Our question is simple to state: what biaxial strain in the (111) plane brings the volume per atom of BaZrO3 (cubic perovskite) to 15.103 Å³, to within 0.030 Å³? Calculations with rigid-ion Morse in LAMMPS will tell us. Runs are available at -1, 0, +1 and +2 % and at no other settings.

The first run, at 0 %, gives 14.778 Å³. The result is too low, and stretching a crystal usually gives it more volume. Following that, we choose +1 % for the next run and obtain 14.948 Å³.

Drawing a straight line through the last two results, we expect the target near +1.9 %. We run at +2 %, the closest setting we can use, and get 15.120 Å³. That result is close enough to 15.103 Å³, and we can stop.